Searching among crystals of two elements for a chosen maximum lasting d-shell moment

The aim of this search is to find which of 14 crystals of two elements has a maximum lasting d-shell moment of 0.269 μB, within 0.020 μB. The maximum lasting d-shell moment is calculated with PBEsol+DMFT in w2dynamics for one candidate at a time. All structures entering these calculations had previously been relaxed with r2SCAN. DMFT describes the paramagnet at 600 K.

The maximum instantaneous d-shell moment of each candidate, known from earlier calculations, is listed in the table below.

| candidate | structure | max. instantaneous moment of a d shell (μB) |
|---|---|---|
| V7Ir | I4/mmm | 1.901 |
| Ta2V | I4/mmm | 1.889 |
| GaRh | CsCl type | 1.172 |
| InMo | P4/nmm | 1.764 |
| Mo2Si | P-31m | 1.762 |
| CoSi | Pnma | 1.337 |
| VO2 | Pnma | 1.586 |
| TiAl2 | Cmcm | 1.666 |
| NbPt | CsCl type | 1.778 |
| Al2Ru | antifluorite | 1.341 |
| TiS | I4_1md | 1.584 |
| TiSi2 | Fddd | 1.638 |
| Ti3Ir | Pm-3n | 1.632 |
| Nb2Cu3 | I4/mmm | 1.785 |

The choice was guided by a trend seen in earlier results for crystals of two elements, namely that a larger maximum instantaneous d-shell moment mostly comes with a larger maximum lasting d-shell moment.

The search begins with Mo2Si, for which the calculation gives 0.072 μB.

The value falls short of the target, and the search therefore moves to a larger maximum instantaneous d-shell moment. For V7Ir, with a maximum instantaneous d-shell moment of 1.901 μB, the result is 0.275 μB.

The result agrees with the target of 0.269 μB within the tolerance, and the search among the crystals ends here.